## How the strain along [11-20] under uniaxial stress is chosen to give ZrCo3B2 (P6/mmm) a wanted volume per atom

For ZrCo3B2 (P6/mmm), a volume per atom of 10.103 Å³ is wanted, with a tolerance of 0.006 Å³. The strain along [11-20] under uniaxial stress is changed from run to run, and the volume per atom is calculated each time with PBEsol in the unnamed plane-wave code. Runs are restricted to a fixed set of settings, namely -1, 0, +1 and +2 %.

First, the calculation is run at 0 %, giving 10.029 Å³. So far the result is too low. It is known that stretching a crystal usually gives it more volume. Accordingly, +2 % is tried next, and 10.104 Å³ is obtained. This is within the tolerance, so the search is complete. If the runs are interpolated, exactly 10.103 Å³ would be reached at about +1.97 %.